**Search over biaxial strain in the (0001) plane for a target density of BaMnO3 (P6_3mc)**

Using VASP with PBEsol, we change the biaxial strain in the (0001) plane for BaMnO3 (P6_3mc) until its density lies within 0.010 g/cm³ of 6.047 g/cm³. Calculations are limited to the settings -0.75, 0, +0.75 and +1.5 %.

Starting point: 0 %, giving 5.957 g/cm³.

So far the result is too low, and stretching a crystal usually lowers its density. The search therefore moves to -0.75 % and obtains 6.045 g/cm³. The result is close enough to 6.047 g/cm³, and the search ends here.